At what share of Cu replaced by Ag does AlCu5 (P2/m) reach a lattice parameter a of 4.72 Å, within 0.06 Å? I worked it out with PBE calculations in VASP. The only settings I can do runs at are 0, 20, 60, 80 and 100 %.

My first run was at 100 %, which gives 5.02 Å.

With the first run placed at one end of the range of settings and its result too high, all remaining candidates lie on a single side. Among them, 80 % comes next, and it gives 4.85 Å.

From a linear estimate on the last two runs, the target should be at about 65 %. I went with 60 %, the nearest option, and it gives 4.54 Å.

Neither 60 % nor 80 % is within the tolerance, although 4.72 Å lies between their results and there is no setting in between. 80 % is the closest, giving 4.85 Å. Linear interpolation gives about 72 % for the target.